### Locating a target elastic constant C12 among crystals that contain silicon

Among 13 crystals that contain silicon, the one with an elastic constant C12 of 147.2 GPa, within 6.0 GPa, was sought. The elastic constant C12 was calculated for one candidate at a time at the SevenNet-l3i5 level with SevenNet 0.13.0.

Below, the volume per atom known from earlier calculations is tabulated for each of the candidates.

| candidate | structure | volume per atom (Å³) |
|---|---|---|
| ZrSiC2 | P3m1 | 13.558 |
| CoPtSi4 | P4/mmm | 14.266 |
| Ni2RuSi6 | I4/mmm | 13.917 |
| MgAlSi | P4/nmm | 18.165 |
| Si11C | P3m1 | 18.813 |
| GdPdRuSi2 | I-4m2 | 17.055 |
| WSiC2 | P3m1 | 11.491 |
| InFe6Si | R-3m | 12.506 |
| V3Si | Pm-3n | 13.043 |
| BaSiO3 | cubic perovskite | 11.310 |
| FeRhSi | P-62m | 13.575 |
| Ti2SiN | R3m | 12.510 |
| CoIrSi | P6_3/mmc | 12.374 |

The choice of the next candidate was based on earlier results for crystals that contain silicon, according to which a larger volume per atom is mostly accompanied by a lower elastic constant C12. A value of 137.5 GPa was obtained for the first candidate, Ni2RuSi6. As the value was too low, ZrSiC2 was taken next because of its smaller volume per atom of 13.558 Å³. A value of 91.1 GPa was obtained. The value for ZrSiC2 runs against the assumed trend and lies further from the target, which shows that more than the volume per atom is involved. Further candidates were considered. Since the value fell short of the target, BaSiO3, with a smaller volume per atom of 11.310 Å³, was calculated next, yielding 170.2 GPa. Fitting a straight line to the last two results pointed to a volume per atom of about 11.964 Å³. Next was CoIrSi, with 12.374 Å³, the nearest available. Result: 256.9 GPa. Contrary to expectation, the value obtained for CoIrSi lies further from the target, showing that the volume per atom alone does not govern the outcome. The search was continued. A crystal with a larger volume per atom was required, since the result was too high. For V3Si, with 13.043 Å³, the calculation yielded 143.2 GPa. This crystal is therefore the one that was sought, and the search was ended.